Calculations with VASP 6.6.1 at the PBE level are used to find the thickness of a film with (110) faces at which NiAu (P4/mmm) has a net spin moment per atom of 0.195 μB ± 0.005 μB. Runs exist for 4.2, 6.3, 8.3 and 10.4 Å only. Other settings are not covered.

Run 1: 6.3 Å, result 0.259 μB. Above target, direction unknown. Next run at 4.2 Å: 0.297 μB. Reversing direction, the run at 10.4 Å gives 0.194 μB. This is within the tolerance, and the search ends.

The runs described above are listed below in the order in which they were made.

```json
[
  {"thickness (Å)": 6.3, "net moment per atom (μB)": 0.259},
  {"thickness (Å)": 4.2, "net moment per atom (μB)": 0.297},
  {"thickness (Å)": 10.4, "net moment per atom (μB)": 0.194}
]
```